**Pressure required for a given volume per atom of PbTiO3 (P4mm)**

For PbTiO3 (P4mm), the pressure is varied until the volume per atom equals 11.6 Å³ within 0.1 Å³. Each run uses PBE in Quantum ESPRESSO. Only the settings 0, 4, 8 and 16 GPa are accessible to the calculations.

The first run, at 0 GPa, gives 14.1 Å³. With the result too high, the search turns to the side indicated by physics: pressure lowers the volume per atom. Accordingly, 8 GPa is run next and returns 12.2 Å³. The previous step went the right way but fell short. At 16 GPa, further along, the result is 11.6 Å³. The value is within the tolerance. The search ends.